### A target band gap among crystals that contain magnesium

The search asks which of 9 crystals that contain magnesium has a band gap of 1.82 eV, within 0.10 eV. The band gap is calculated with PBEsol in VASP 6.6.1, one candidate at a time. The table below shows the formation energy of every candidate, as known from earlier calculations.

| candidate | structure | formation energy (eV/atom) |
|---|---|---|
| Mg4TeSeS2 | Cm | -1.19 |
| Mg3Co5O8 | P3m1 | -1.39 |
| Mg3Cu5SeS7 | P3m1 | -0.59 |
| Mg3Zn5CdSe9 | P31m | -0.82 |
| Mg2SnF6 | P-62m | -2.98 |
| RbLaMg4As4 | P2/m | -0.80 |
| MgSnS2 | Pmm2 | -0.90 |
| MgCd2Cu2HgO6 | Cm | -0.93 |
| Mg2CrSeO8 | Amm2 | -1.86 |

Among crystals that contain magnesium, earlier results indicate that a higher formation energy mostly goes with a smaller band gap, so the search was steered by the formation energy of each candidate.

The search begins with Mg3Zn5CdSe9, and the calculation gives 1.32 eV. Being below the target, this calls for a lower formation energy. The next candidate is therefore Mg4TeSeS2, whose formation energy of -1.19 eV/atom leads to 1.87 eV. This crystal is therefore the one the search was looking for, found after two runs.